For Al2AsP (Pm), which share of As replaced by Sb gives a volume per atom of 23.2 Å³, within 0.2 Å³? We answer this with calculations in VASP, using PBE. Runs are possible at 0, 33.3, 66.7 and 100 % and at no other settings.

The search starts at 0 %. The result there is 22.1 Å³. With the first run already at an end of the range and its value too low, there was just one direction left to go. Moving that way to 66.7 % gave 24.1 Å³. The last two points, joined by a straight line, reach the target at about 37 %. The closest available setting, 33.3 %, gives 23.1 Å³. The result falls within the tolerance, so no further runs are needed. In all, three runs were made.